## Selecting among crystals with the rock-salt structure by net spin moment per atom

Calculations with PBEsol in the unnamed code are run on one candidate at a time to find which of 9 crystals with the rock-salt structure has a net spin moment per atom of 2.01 μB, within 0.10 μB.

The table below shows the density of states near the Fermi level of every candidate, as known from earlier calculations.

```
candidate  DOS within 0.2 eV of the Fermi level (states/eV per atom)
NiCl                                                            0.80
GdS                                                             0.77
MnS                                                             0.62
MnO                                                             0.52
GdP                                                             0.11
GdAs                                                            0.11
CoO                                                             1.96
FeO                                                             0.63
CoH                                                             0.62
```

Since earlier results for crystals with the rock-salt structure show that those with a higher density of states near the Fermi level mostly have a smaller net spin moment per atom, the density of states near the Fermi level served as a guide in choosing the next candidate.

1. The search begins with MnO, and the calculation gives 2.26 μB.
2. Since the value lies above the target, the search moves to a higher density of states near the Fermi level and takes FeO (0.63 states/eV per atom), which yields 2.00 μB.

That result matches the target of 2.01 μB, so this crystal is the one that was sought.